**Setting the pressure to reach a chosen effective hole mass in SeCO (R3m)**

At which pressure does the effective hole mass of SeCO (R3m) come to 1.976 mₑ? We accept results within 0.040 mₑ. The calculations use HSE06+D3 in VASP 6.6.1. The runs are limited to 0, 1, 2 and 4 GPa.

We start at 0 GPa. The result is 2.760 mₑ. The search started at one end of the range, and the result was too high. That leaves only the settings on one side. I chose 1 GPa for the next run. The result was 2.068 mₑ. The last change was in the right direction. It was not enough, so we go on to 2 GPa. This gives 1.850 mₑ. 1 GPa and 2 GPa are neighbouring settings. Their results enclose the target of 1.976 mₑ. Still, both miss the tolerance. The nearer result is for 1 GPa, at 2.068 mₑ. A straight line between them meets the target at about 1.4 GPa.

Every run from the steps above appears in the table below, with the first run at the top.

| pressure (GPa) | hole mass (mₑ) |
|---|---|
| 0 | 2.760 |
| 1 | 2.068 |
| 2 | 1.850 |